### On the biaxial strain in the (001) plane required for a given in-plane stress of GeO2 (rutile)

The aim was an in-plane stress of -4.67 GPa for GeO2 (rutile), to within 0.80 GPa, by adjusting the biaxial strain in the (001) plane. The calculations used rigid-ion Morse in LAMMPS. No settings other than -1.6, -0.8, +0.8 and +1.6 % can be used for the runs.

At +0.8 %, the calculation gives 3.81 GPa. At this point the result is too high. It is known that more stretching needs more tensile stress, so the search moves to -1.6 %. This gives -8.76 GPa. Linearly, the target would be reached at about -0.82 %. The nearest setting available is -0.8 %, and it yields -4.20 GPa. That is close enough to the target of -4.67 GPa, and the search concludes after three runs.